Which biaxial strain in the (001) plane gives CaNb2O6 (P4_2/mnm) the volume per atom we want

At what biaxial strain in the (001) plane does the volume per atom of CaNb2O6 (P4_2/mnm) come to 12.01 Å³ (within 0.03 Å³)? To find out, we ran r2SCAN calculations in VASP. The available settings are -3.6, -2.4, -1.2 and 0 %, and no others can be run.

The first run, at −2.4 %, gives 12.22 Å³. We know that stretching a crystal usually gives it more volume. With the current value too high, that points toward −3.6 %, which comes out at 12.03 Å³. This falls inside the tolerance, so the search is finished.